For NaMgF3 (Pnma), the task is to find the biaxial strain in the (001) plane at which the volume per atom comes to 11.482 Å³, give or take 0.020 Å³. The runs were done with PET-OMat-S+D3(BJ) in UPET. One thing to be aware of is that the setting cannot be varied freely. Runs are possible at 0, +0.75, +1.5 and +2.25 % and at no other values.

At 0 %, the starting point, the result is 11.385 Å³. The current result is too low, and stretching a crystal usually gives it more volume. Putting those two together, the next setting to try was +0.75 %. It gave 11.494 Å³.

That is close enough to 11.482 Å³, so no further runs were needed. An interpolation between the runs puts exactly 11.482 Å³ at about +0.667 %.